Here is how I searched 9 crystals of space group I4/m for a formation energy of -2.153 eV/atom, within 0.100 eV/atom. The runs used r2SCAN in the unnamed code, one candidate at a time.

These are the mean nearest-neighbour distances from earlier calculations, one per candidate.

```json
[
  {"candidate": "TaPb2BiO6", "mean nearest-neighbour distance (Å)": 2.1498},
  {"candidate": "Sr2CaRuO6", "mean nearest-neighbour distance (Å)": 2.0791},
  {"candidate": "V5S4", "mean nearest-neighbour distance (Å)": 2.3390},
  {"candidate": "Au4W", "mean nearest-neighbour distance (Å)": 2.8292},
  {"candidate": "Ca2ZrTiO6", "mean nearest-neighbour distance (Å)": 2.0632},
  {"candidate": "Ag4TeSe5", "mean nearest-neighbour distance (Å)": 2.7433},
  {"candidate": "Ca2TiRuO6", "mean nearest-neighbour distance (Å)": 2.0417},
  {"candidate": "Hf5S4", "mean nearest-neighbour distance (Å)": 2.6373},
  {"candidate": "LuSc4N5", "mean nearest-neighbour distance (Å)": 2.2346}
]
```

For crystals of space group I4/m, earlier results show a clear trend. A larger mean nearest-neighbour distance usually means a higher formation energy. So I picked candidates with that in mind. I started with Ag4TeSe5, which gave -0.080 eV/atom. The result was above the target. So I went to a smaller mean nearest-neighbour distance and chose LuSc4N5 (2.2346 Å). That gave -2.158 eV/atom. This one fits, so I stopped here.